This section looks for one among 10 crystals that contain platinum with a Fermi velocity of 9.25 ×10⁵ m/s, within 0.20 ×10⁵ m/s. Candidates are calculated one at a time with WC+SOC in Elk. The crystal structures had been relaxed with PBEsol before these calculations. The mean atomic mass is already known for all candidates. It is given in the table below.

```json
[
  {"candidate": "MnPtSb", "structure": "half-Heusler", "mean atomic mass (u)": 123.93},
  {"candidate": "InPt3", "structure": "Cu3Au type", "mean atomic mass (u)": 175.01},
  {"candidate": "LiInPtSn", "structure": "F-43m", "mean atomic mass (u)": 108.89},
  {"candidate": "Al2Pt", "structure": "antifluorite", "mean atomic mass (u)": 83.01},
  {"candidate": "LiMgPtSn", "structure": "F-43m", "mean atomic mass (u)": 86.26},
  {"candidate": "LiCdPtSn", "structure": "F-43m", "mean atomic mass (u)": 108.28},
  {"candidate": "LiAlPtSn", "structure": "F-43m", "mean atomic mass (u)": 86.93},
  {"candidate": "GaPt3", "structure": "Cu3Au type", "mean atomic mass (u)": 163.74},
  {"candidate": "ZnPt3", "structure": "Cu3Au type", "mean atomic mass (u)": 162.66},
  {"candidate": "AgPt3", "structure": "Cu3Au type", "mean atomic mass (u)": 173.28}
]
```

Earlier work on crystals that contain platinum gives a rule. A higher mean atomic mass mostly means a lower Fermi velocity. The search follows this rule. The search begins with Al2Pt, which gives 9.55 ×10⁵ m/s. This lies above the target. A crystal with a higher mean atomic mass is tried next: LiAlPtSn, at 86.93 u. The result is 6.74 ×10⁵ m/s. The result is too low. The next candidate is LiMgPtSn, with a lower mean atomic mass of 86.26 u. It gives 9.30 ×10⁵ m/s. This crystal fits. Three runs were made in all.